Screening crystals of space group P4/mmm for a target effective hole mass

Question: which of 14 crystals of space group P4/mmm has an effective hole mass of 0.51 mₑ, within 0.04 mₑ? The effective hole mass is calculated with PBE in VASP, one candidate at a time. Relaxation of the structures was done earlier with PBEsol, not with the method used here.

Each candidate's minimum direct gap, taken from earlier calculations:

```
candidate	minimum direct gap (eV)
MgZrAl2O6	2.695
ZrTiPb2O6	1.654
CsRbGe2I6	0.362
TiSnPb2O6	1.832
TaAlPb2O6	1.512
LaSc2S4Br	0.764
BaTiSO2	0.847
HfTiPb2O6	1.661
SrLi4Se2I2	2.078
Sc2AlGaN4	0.771
Rb5PI2	0.791
ZrPbSeO2	1.088
CaZrAl2O6	2.462
BaZrGa2O6	2.252
```

Since a larger minimum direct gap has mostly meant a larger effective hole mass for crystals of space group P4/mmm in earlier results, the next candidate is picked by its minimum direct gap.

The first candidate, SrLi4Se2I2, gives 0.69 mₑ. This is too high. The next candidate should have a smaller minimum direct gap. TiSnPb2O6, at 1.832 eV, gives 0.49 mₑ. This is the crystal that was wanted, and the search ends.